# A crystal with the target elastic constant C11 among crystals of two elements

I looked for a crystal among 8 crystals of two elements with an elastic constant C11 of 423 GPa, within 20 GPa, calculating the elastic constant C11 for one candidate at a time with BLYP in VASP.

Earlier calculations provide the formation energy for each candidate, as listed in the following table.

```
candidate,structure,formation energy (eV/atom)
YSe,rock salt,-1.76
NbAl,P4/mmm,-0.29
LaB6,Pm-3m,-0.56
MoB2,P6/mmm,-0.16
TiAl,P4/mmm,-0.41
LuB6,Pm-3m,-0.31
YB6,Pm-3m,-0.43
WB2,P6/mmm,0.06
```

For crystals of two elements, earlier calculations show that the elastic constant C11 mostly rises with the formation energy: a higher formation energy usually comes with a higher elastic constant C11. This guided my choice. For the first candidate, TiAl, the calculation gives 172 GPa. The value is below the target. Moving to a higher formation energy, I calculated WB2, whose formation energy is 0.06 eV/atom, and found 577 GPa. The last two results, joined by a straight line, point to a formation energy of about -0.12 eV/atom. Among those left, MoB2 is closest, at -0.16 eV/atom. It yields 563 GPa. Since the result exceeds the target, the next candidate has a lower formation energy. I took LuB6 (-0.31 eV/atom) and obtained 423 GPa. The search therefore ends here, with this crystal as the one sought.